Calculations with CHGNet 0.3.0+D3(BJ) in the chgnet package are used to determine the strain along [010] under uniaxial stress at which the mean nearest-neighbour distance of WMoSe4 (C2/m) equals 2.5273 Å, within a tolerance of 0.0007 Å. Only the settings -4.5, -3, -1.5 and 0 % can be used in the calculations.

At 0 %, the calculation yields 2.5334 Å. It is known that stretching a crystal usually moves its atoms apart. With the present value too high, the search therefore continues with -3 %, and the result is 2.5230 Å.

A straight line through the last two runs reaches the target at about -1.8 %. The nearest available setting is -1.5 %, which gives 2.5277 Å. With this value the target of 2.5273 Å is met within the tolerance, and the search is finished.